Calculations with PET-OMAD-S in UPET 0.3.1 are used to search 13 crystals of space group P4/mmm for one with a transverse speed of sound of 1.72 km/s, within 0.10 km/s. Only one candidate is calculated at a time. Below, each candidate is listed together with its known mean atomic mass.

```
candidate,mean atomic mass (u)
ScHfRu2,106.4
KZn4As3,65.7
Sc2GaCu,55.8
V2SiC,35.5
HfGeN2,69.8
MgZnCu6,58.9
Ca2TeS,60.0
ScAlRh2,69.4
CoNiSi4,38.3
HfTaCN,96.4
CaPbSe2,101.3
La2PTe,109.1
TiNbC2,41.2
```

Among crystals of space group P4/mmm, a higher mean atomic mass has mostly been found to go with a lower transverse speed of sound. The choice of candidates is guided accordingly.

For ScAlRh2, taken first, the transverse speed of sound comes out as 3.13 km/s. Since the result exceeds the target, the next candidate should have a higher mean atomic mass. ScHfRu2 is chosen (106.4 u), and 2.59 km/s is obtained. This is too high, so a crystal with a higher mean atomic mass is taken next: La2PTe, whose mean atomic mass is 109.1 u. It gives 1.77 km/s. This crystal meets the target within the tolerance, and no further candidates are examined after three runs.